For ZrPI (P3m1), the aim was to find the share of Zr replaced by Hf at which the mean nearest-neighbour distance reaches 2.6755 Å, to within 0.0004 Å. The calculations were made with PBE+D3(BJ) in VASP. The calculations can only be carried out at 0, 25, 50, 75 and 100 %, so the answer is limited to these settings.

A first run at 75 % gave a value of 2.6764 Å.

This value is too high. As one run does not show which way to go, I tried 50 % next, which gave 2.6776 Å.

The last two runs, joined by a straight line, suggest about 94 %. At 100 %, the nearest setting available, the result was 2.6753 Å.

With this result the target is met within the tolerance, after three runs.